Out of 14 sheets that contain tellurium, the aim was to find one with an electron affinity of 3.999 eV, allowing 0.060 eV. Candidates were calculated one after another with LDA in CP2K 2026.2.

The band gap of each candidate was already known from earlier calculations and is listed below.

| candidate | form | band gap (eV) |
|---|---|---|
| Bi5SbTe9 | 2 layers | 0.479 |
| Sn3Te2S4 | single layer | 0.719 |
| FeTe2C2N2 | single layer | 0.889 |
| In2Sb2Te3Se3 | single layer | 0.230 |
| GaTe | 3 layers | 0.486 |
| Sn2BiSb3Te8 | 2 layers | 0.350 |
| As2Te2S | 2 layers | 0.826 |
| CrSiTe3 | single layer | 0.446 |
| Mo2Te3Se | 2 layers | 0.754 |
| BiAs3Te4Se2 | single layer | 0.671 |
| Bi2Sb2Te5S | 2 layers | 0.398 |
| Ge6Te5S | single layer | 0.745 |
| Ga3Te2Se | 2 layers | 1.260 |
| GaIn5Te6 | single layer | 1.615 |

Earlier data on sheets that contain tellurium showed a larger band gap mostly paired with a smaller electron affinity. The next candidate was chosen with this in mind. A first run was made for Sn3Te2S4, giving 5.341 eV. The last value exceeded the target, so GaIn5Te6, with its larger band gap of 1.615 eV, was calculated next, giving 3.994 eV. This crystal met the target within the tolerance, and the search ended after two runs.